The aim is to find the biaxial strain in the (001) plane at which TaAlPb2O6 (P4/mmm) has an in-plane stress of -2.643 GPa (tolerance 0.400 GPa). Calculations were run with PBE in SIESTA 5.4.2. The available settings are limited to -1, -0.5, +0.5 and +1 %.

The search begins at -1 %, which yields -3.545 GPa.

The value so far is too low. Since more stretching needs more tensile stress, the next run used -0.5 %, which gave -1.782 GPa.

No setting meets the target. The results for the neighbouring settings -1 % and -0.5 % lie either side of -2.643 GPa, but neither falls within the tolerance. The closer of the two is -0.5 %, at -1.782 GPa, and a straight line between them reaches -2.643 GPa at about -0.74 %.